Problem: which of the 9 crystals that contain barium has a maximum zone-centre phonon frequency without LO shift of 305 cm⁻¹, to within 20 cm⁻¹? The maximum zone-centre phonon frequency without LO shift is calculated with HSE06 in the unnamed code, one candidate at a time.

The candidates and their mean nearest-neighbour distances, as found in earlier calculations, are given in the table.

```
candidate          structure  mean nearest-neighbour distance (Å)
Ba2ScTaO6              Fm-3m                                2.189
Ba2HfSe2S2            I4/mmm                                2.756
CsBaBr3                 Pnma                                3.308
Ba2ZrTaO6              Fm-3m                                2.210
Ba2HfTaO6              Fm-3m                                2.211
BaSnO3      cubic perovskite                                2.231
Ba2TaAlO6              Fm-3m                                2.146
KBaTi2O6               Fm-3m                                2.139
BaW2Se6                 C2/m                                2.538
```

In earlier results for crystals that contain barium, the mean nearest-neighbour distance and maximum zone-centre phonon frequency without LO shift mostly move in opposite directions, a larger mean nearest-neighbour distance going with a lower maximum zone-centre phonon frequency without LO shift. This shapes the choice.

First, Ba2HfTaO6: 779 cm⁻¹. Since the value exceeds the target, we choose a larger mean nearest-neighbour distance: CsBaBr3 (3.308 Å), which gives 143 cm⁻¹. Too low, so BaW2Se6 is tried next, with its smaller mean nearest-neighbour distance of 2.538 Å. Result: 293 cm⁻¹. The result agrees with the target of 305 cm⁻¹ within the tolerance, so this is the crystal sought.